### Target density for AlB5N6 (P3m1): scan of pressure

Sought: the pressure at which AlB5N6 (P3m1) has a density of 3.44 g/cm³, within 0.01 g/cm³. Calculations with GFN1-xTB in tblite 0.8.0. The available settings are limited to 0, 3, 6 and 9 GPa.

At 0 GPa the value is 3.38 g/cm³. It is known that pressure raises the density. With the value too low, this favours 6 GPa, which gives 3.44 g/cm³. That matches 3.44 g/cm³ within tolerance, and the search stops here, after two runs.